Our target is a volume per atom of 26.92 Å³ for BiSCl (Pnma), with a tolerance of 0.02 Å³. The quantity to vary is the strain along [001] under uniaxial stress. Calculations are done with optB88-vdW in CP2K. The allowed settings are 0, +1.5, +3 and +4.5 %, and no others.

Start with a run at +4.5 %. This gives 27.15 Å³. We have a value that is too high. It is known that stretching a crystal usually gives it more volume. That points the search toward +3 %. With +3 % we obtain 27.04 Å³. A straight line through the last two runs reaches the target at about +1.4 %. The nearest available setting is +1.5 %. It gives 26.93 Å³. That is close enough to 26.92 Å³. No further run is needed.